Candidates among crystals of the Cu3Au type that contain platinum for a required lattice parameter a

Which of 11 crystals of the Cu3Au type that contain platinum has a lattice parameter a of 3.743 Å, within 0.007 Å? The lattice parameter a is calculated with PET-OMat-S in UPET 0.3.1, one candidate at a time.

Each candidate is listed with its mean atomic mass, which is known beforehand.

| candidate | mean atomic mass (u) |
|---|---|
| FePt3 | 160.27 |
| PtMo3 | 120.73 |
| TaPt3 | 191.55 |
| GaPt3 | 163.74 |
| PtRh3 | 125.95 |
| AlPt3 | 153.06 |
| PtRu3 | 124.57 |
| PdPt3 | 172.91 |
| InPt3 | 175.01 |
| AuPt3 | 195.55 |
| Fe3Pt | 90.65 |

For crystals of the Cu3Au type that contain platinum, a larger lattice parameter a has mostly been found together with a higher mean atomic mass in earlier results, and candidates are chosen on this basis.

The search is begun with PtRu3, for which 3.841 Å is obtained. Since the result is too high, a lower mean atomic mass is required. The candidate Fe3Pt (90.65 u) gives 3.738 Å. This is the crystal that was sought, and the search ends after two runs.